The search described here concerns the pressure at which the volume per atom of NiWSi (Amm2) attains 11.91 Å³, allowing a deviation of 0.03 Å³. It relies on calculations with PET-OMAD-S, run in UPET 0.3.1. Calculations can be performed only at the following settings: 0, 3, 6 and 12 GPa.

The search begins at 3 GPa, where the result is 12.04 Å³. It is known that pressure lowers the volume per atom. As the value at this stage is too high, the search proceeds to 12 GPa, which gives 11.67 Å³. A linear estimate based on the last two results places the target near 6.2 GPa. The run is therefore made at 6 GPa, the closest available setting, and yields 11.91 Å³. The result is therefore close enough to the target of 11.91 Å³, and the search ends after three runs.